## Screening bromine-doped crystals by substitution energy

Our aim was to identify, among 11 bromine-doped crystals, a crystal with a substitution energy of 3.803 eV to within 0.200 eV. Each candidate's substitution energy was calculated in turn with r2SCAN in the unnamed plane-wave code.

As a starting point, the change in volume per atom of each candidate, obtained in earlier calculations, is given in the table below.

| candidate | crystal structure | defect | change in volume (%) |
|---|---|---|---|
| Hf5Te4 | I4/m | Br-doped, cell of 27 atoms | -0.98 |
| La2O3 | P-3m1 | Br-doped, cell of 45 atoms | 4.02 |
| Mg2SeS | R3m | Br-doped, cell of 32 atoms | 1.31 |
| Ag3AsS4 | Pmn2_1 | Br-doped, cell of 32 atoms | 1.03 |
| Mg4TeS3 | Pm | Br-doped, cell of 32 atoms | -0.81 |
| AlCuSe2 | I-42d | Br-doped, cell of 32 atoms | 1.84 |
| GeNi2O4 | spinel | Br-doped, cell of 28 atoms | 5.70 |
| GeSnSb2Te5 | Cm | Br-doped, cell of 36 atoms | 0.38 |
| MgO2 | Pa-3 | Br-doped, cell of 48 atoms | 4.40 |
| In2S3 | R-3c | Br-doped, cell of 30 atoms | 3.09 |
| Zn3CdTe2SeS | Cm | Br-doped, cell of 32 atoms | 3.12 |

For bromine-doped crystals, previous results indicate that the substitution energy tends to be higher where the change in volume per atom is larger, and the choice of the next candidate followed this trend. We began with Br-doped GeNi2O4 and obtained a substitution energy of 5.085 eV. That was higher than wanted, so the search continued with Br-doped MgO2, which has a smaller change in volume per atom at 4.40 %. Its result was 3.798 eV. This brought the search to an end after two runs: Br-doped MgO2 gives 3.798 eV, as close to 3.803 eV as required.